This entry searches 16 crystals of two elements for a minimum direct gap of 2.01 eV within 0.20 eV. Each candidate is calculated in turn with rVV10 in the unnamed code. Earlier calculations provide the mean nearest-neighbour distance for all candidates, as shown here.

```
candidate  structure  mean nearest-neighbour distance (Å)
CO2             R-3c                                 1.17
AlSe          P6_3mc                                 2.49
Te2C            Pa-3                                 1.93
BN          P6_3/mmc                                 1.45
MoS2        P6_3/mmc                                 2.44
BN             P-6m2                                 1.45
SnS2       CdI2 type                                 2.62
Se2C            R-3c                                 1.71
GeSe            Pnma                                 2.62
GaSe          P6_3mc                                 2.50
Bi2Te3          R-3m                                 3.16
HfSe2      CdI2 type                                 2.71
CF4             C2/c                                 1.34
WS2         P6_3/mmc                                 2.44
Te2C            Pbcn                                 1.93
SnS2          P6_3mc                                 2.62
```

The candidates are crystals of two elements. Earlier results for crystals of two elements indicate that a larger mean nearest-neighbour distance mostly comes with a smaller minimum direct gap, and this guides which candidate is tried. Starting with CO2, the calculated minimum direct gap is 6.39 eV. This is too high, so a crystal with a larger mean nearest-neighbour distance is next: MoS2, with 2.44 Å. It gives 1.55 eV. Below target, so a smaller mean nearest-neighbour distance is needed. Te2C (Pa-3), at 1.93 Å, gives 1.15 eV. The result for Te2C (Pa-3) moved away from the target, against the rule of thumb, so the mean nearest-neighbour distance is not all that counts. The search continues. The next candidate, Se2C, has a smaller mean nearest-neighbour distance of 1.71 Å and gives 1.96 eV. The value lies within the tolerance, so this crystal is the answer to the search.